We want to know at what pressure the lattice parameter a of TiPd4Ge (P-6m2) comes to 4.304 Å, give or take 0.003 Å. To find out, we run PBEsol in GPAW. Calculations are limited to this set: 0, 3, 6 and 9 GPa.

The first setting is 0 GPa, which gives 4.343 Å. The result so far is too high. Since pressure usually shortens the lattice parameters, the next run uses 6 GPa, which gives 4.303 Å. The result lies within the tolerance, which completes the search.